Calculations with EAM in LAMMPS 22 Jul 2025, made for one candidate at a time, are to find which of 10 crystals that contain nickel has a transverse speed of sound of 2.775 km/s, within 0.030 km/s. For each candidate the mean nearest-neighbour distance is already known from earlier work of this kind and appears in the table that follows.

```
candidate         mean nearest-neighbour distance (Å)
Fe2NiPt (Pmm2)                                  2.543
FeCo4Ni (P3m1)                                  2.505
Co2NiPt (I4/mmm)                                2.548
CoNi2Cu (P3m1)                                  2.502
Fe2Ni2Mo (C2/m)                                 2.498
CoNiCu (Imm2)                                   2.506
Fe2CoNi5 (Pmmm)                                 2.503
FeNi2 (P2/m)                                    2.436
Fe2Ni3Pd3 (Pm)                                  2.556
CoNi2Cu (Pmm2)                                  2.488
```

For crystals that contain nickel, previous results indicate that the transverse speed of sound is mostly lower where the mean nearest-neighbour distance is larger. The search uses this to select candidates. For CoNi2Cu (Pmm2), the first candidate, the calculated transverse speed of sound is 2.911 km/s. This is too high, so a crystal with a larger mean nearest-neighbour distance comes next: CoNi2Cu (P3m1), with a mean nearest-neighbour distance of 2.502 Å. It gives 2.775 km/s. The result agrees with 2.775 km/s within the tolerance, which identifies this crystal as the one sought.